## Searching crystals of three elements for a wanted effective electron mass

The task is to pick, from 15 crystals of three elements, one with an effective electron mass of 0.61 mₑ, allowing 0.03 mₑ either way. The effective electron mass of each candidate is calculated with PBE in GPAW, one at a time.

For each candidate, the band gap is known from previous calculations. These values are collected here.

| candidate | band gap (eV) |
|---|---|
| MgPbSe2 (R3m) | 1.245 |
| LiAg3Cl4 (C2/m) | 1.474 |
| TiPtSi (half-Heusler) | 0.873 |
| Cs2AgBi (Cmcm) | 0.754 |
| Na2CO3 (P6_3/mmc) | 3.210 |
| InB3N4 (P-6m2) | 0.412 |
| Zr3Hf2O10 (C2/m) | 3.406 |
| RbLuS2 (R-3m) | 2.333 |
| Ti3Si3N8 (P-6) | 1.926 |
| B3As3N8 (Pm) | 0.954 |
| Ge4SnTe5 (Cm) | 0.425 |
| Zn6SeS5 (P3m1) | 1.482 |
| ScAlN2 (R-3m) | 0.791 |
| Si5SnC6 (R3) | 2.403 |
| Zr3HfO8 (P-4m2) | 4.127 |

Our choice was guided by earlier results for crystals of three elements, which show that those with a larger band gap mostly also have a larger effective electron mass. We begin the search with Si5SnC6 and obtain an effective electron mass of 0.40 mₑ. The result is below the target. Following the rule of thumb, we turn to a larger band gap and try Na2CO3 (3.210 eV), which gives 0.61 mₑ. With this result the crystal meets the requirement, and the search stops.